### Tuning the formation energy of Ti3V2Si3 (P6_3/mcm) by share of V replaced by W

This section determines the share of V replaced by W for which Ti3V2Si3 (P6_3/mcm) has a formation energy of -0.801 eV/atom, with a tolerance of 0.010 eV/atom. The calculations were done with VASP 6.6.1 at the r2SCAN level. Runs are limited to 0, 25, 50, 75 and 100 %.

At 25 %, the calculated value is -0.755 eV/atom. As the value is too high and one run gives no direction, a second calculation is performed at 50 %, with the result -0.712 eV/atom. The previous step led away from the target, so 0 %, on the other side, is tried next. The result is -0.795 eV/atom. This meets the target of -0.801 eV/atom within the tolerance, and the search stops here.